At what share of P replaced by C does the lattice parameter a of TaNbP2 (Pmm2) reach 3.15 Å, to within 0.01 Å? This question is addressed here by calculations with PBE in GPAW 26.7.0. The set of settings at which calculations were possible is limited to 0, 12.5, 62.5, 87.5 and 100 %.

Calculated at 0 %, the value is 3.32 Å. A value that is too high at an extreme setting leaves only one direction open. Accordingly, 12.5 % was examined next, and it gave 3.29 Å. Drawing a straight line through the two most recent results suggests about 71 %. The run is therefore made at 62.5 %, the nearest available setting, and yields 3.15 Å. Since this agrees with the target of 3.15 Å to within the tolerance, the search concludes after three runs.

A summary of all runs, in the sequence in which they were made, is provided below.

| share replaced (%) | a (Å) |
|---|---|
| 0 | 3.32 |
| 12.5 | 3.29 |
| 62.5 | 3.15 |